The task is to pick out, from 10 crystals of space group Cm, one that has a minimum direct gap of 1.1 eV within 0.1 eV. We calculate the minimum direct gap for a single candidate at a time with PBE, run in VASP.

For each candidate we also know the volume per atom from previous calculations. These values are collected in the following table.

| candidate | volume per atom (Å³) |
|---|---|
| Ge6SnTe6Se | 28.2 |
| Sc4InB2N7 | 11.8 |
| Mg2Zn3O5 | 12.3 |
| Zn3HgS4 | 21.8 |
| Al2Ga2InAs5 | 24.7 |
| In2Sb2Te5Se | 33.5 |
| Al2B3P2N3 | 10.2 |
| Zn4Se3S | 22.7 |
| MgZrTa2O8 | 13.0 |
| Al4In3As2P5 | 23.8 |

For crystals of space group Cm, earlier results suggest that a larger volume per atom usually goes together with a smaller minimum direct gap. This gives us a useful hint about which candidate to try next.

1. For MgZrTa2O8, the first candidate, the result is 3.4 eV.
2. This is too high, so we next try a crystal with a larger volume per atom: In2Sb2Te5Se, whose volume per atom is 33.5 Å³. It gives 0.5 eV.
3. Estimate by straight line: volume per atom ≈ 29.3 Å³. Next Ge6SnTe6Se (28.2 Å³): 0.5 eV.
4. That falls short of the target, so we move to a smaller volume per atom and calculate Zn4Se3S (22.7 Å³). The result is 1.3 eV.
5. A linear estimate from the last two results gives a volume per atom of about 24.1 Å³. The closest remaining candidate is Al4In3As2P5, at 23.8 Å³. The result is 1.1 eV.

So this is the crystal we were looking for, with a result close enough to 1.1 eV. The search took five runs.